At which pressure does the volume per atom of Hf2WSiO8 (Pm) come to 10.97 Å³, to within 0.01 Å³? This question is addressed through vdW-DF-C09 calculations carried out in SIESTA. The available settings are limited to 0, 1.5, 3 and 4.5 GPa, and calculations at intermediate values are not possible.

The initial run was made at 0 GPa and produced 11.04 Å³. Because pressure lowers the volume per atom, a value that is too high indicates which side of the range to pursue. The run at 1.5 GPa was chosen on that basis and yields 10.97 Å³. The search is therefore complete, having required two runs in total.